The search covers 14 crystals that contain nitrogen. Goal: a density of 8.24 g/cm³, within 0.40 g/cm³. Each candidate is run separately with PET-OMAD-S in UPET.

For all candidates, the mean atomic mass is available beforehand:

```
candidate	structure	mean atomic mass (u)
Si3N4	P6_3/m	20
TaMoN	I-4m2	97
Hf3Ti2NbN6	C2/m	67
Al7BN8	P3m1	19
TiRuMo2N2	Imm2	61
TaW3N4	Amm2	99
Nb3C2N	P6_322	53
TiNbVN3	Imm2	39
ZrTaN2	P-6	75
TaNb2N3	P-3m1	68
ZrHf2Ti2N5	Imm2	61
Sr5CaBi2N2	I4/mmm	92
K10N3Cl	P-6m2	33
Zn3SbN	Pm-3m	66
```

Among crystals that contain nitrogen, those with a higher mean atomic mass mostly have a higher density, according to earlier results. The choice follows that. To begin, ZrHf2Ti2N5 was calculated. It gives 9.54 g/cm³. To bring the value down, the next candidate has a lower mean atomic mass: Nb3C2N (53 u). It returns 8.15 g/cm³. This is the crystal that was looked for.